## Screening of crystals of three elements for mean nearest-neighbour distance

Among 11 crystals of three elements, a crystal with a mean nearest-neighbour distance of 2.610 Å within 0.030 Å is sought. The mean nearest-neighbour distance is obtained for one candidate after another from optB88-vdW calculations in SIESTA 5.4.2.

The table below lists the known mean atomic mass for each candidate.

| candidate | mean atomic mass (u) |
|---|---|
| LaYO3 (P-3m1) | 55.16 |
| YAlO3 (R-3c) | 32.78 |
| WTeSe (P-6m2) | 130.14 |
| Ni2SnBi (P-3m1) | 111.27 |
| LiAg3Cl4 (P-43m) | 59.04 |
| Pt3Te2Se4 (P3m1) | 128.48 |
| LiGaO2 (P4_12_12) | 27.17 |
| GaInP2 (P3m1) | 61.62 |
| Co2NiCu (P4/mmm) | 60.03 |
| ZnSnN2 (P-6m2) | 53.03 |
| PtWSe4 (P2/m) | 115.80 |

Within crystals of three elements, earlier results show a larger mean nearest-neighbour distance for most of those with a higher mean atomic mass. This serves as a guide in choosing among the candidates.

The first candidate is WTeSe, whose mean nearest-neighbour distance comes out as 2.672 Å. To lower the result, the next crystal has a lower mean atomic mass: PtWSe4, at 115.80 u. Its calculation gives 2.571 Å. Drawing a straight line through the two most recent results gives a mean atomic mass of roughly 121.34 u. Among those left, Pt3Te2Se4 (128.48 u) is nearest and yields 2.629 Å. This crystal meets the target of 2.610 Å within the tolerance and is the one sought.